## Tuning the minimum direct gap of LaYO3 (P3m1) through the biaxial strain in the (11-20) plane

For LaYO3 (P3m1), the biaxial strain in the (11-20) plane is varied until the minimum direct gap reaches 4.78 eV within 0.01 eV, with each run calculated by r2SCAN in GPAW. Before these calculations, the structures were relaxed with a different method, PBE. The choice is limited to -3.6, -2.4, -1.2 and 0 %, because runs were possible only at these settings.

We start at 0 %, which gives 4.89 eV. With the first run at the limit of the range and its value too high, only the settings on the far side were left to try. −1.2 % came next and gave 4.84 eV. The last two runs give a linear estimate of about −2.6 %. The nearest setting to this is −2.4 %, where the result is 4.78 eV. The difference from the target is within the tolerance, and the search was complete after three runs.